Sought: the biaxial strain in the (100) plane that brings the density of ZnCdO2 (P-4m2) to 6.030 g/cm³, within 0.006 g/cm³. Each run uses PBE in GPAW. Runs are restricted to -1, -0.5, 0, +0.5 and +1 %, and the search is confined to these settings.

First, 0 %: the run gives 6.047 g/cm³. It is known that stretching a crystal usually lowers its density. Because the current value is too high, the next run used +1 % and obtained 5.989 g/cm³. A straight line through the last two runs reaches the target at about +0.29 %. The nearest available setting, +0.5 %, gives 6.018 g/cm³. No available setting meets the tolerance. The target of 6.030 g/cm³ falls between the results of the adjacent settings 0 % and +0.5 %, with +0.5 % the closer at 6.018 g/cm³. By linear interpolation the target would be reached at about +0.29 %.